## Thickness of a film with (110) faces needed for the target band gap of BP (zinc blende)

At which thickness of a film with (110) faces does the band gap of BP (zinc blende) come to 0.289 eV, within 0.008 eV? We answer this with LDA calculations in CP2K 2026.2. Only the settings 6.4, 9.6, 12.8 and 16 Å are available for runs.

Starting at 9.6 Å gives 0.384 eV. This is too high, and one run does not show which way to go, so a second run follows at 16 Å. It gives 0.292 eV. That lies within tolerance of the target of 0.289 eV. The search ends after two runs.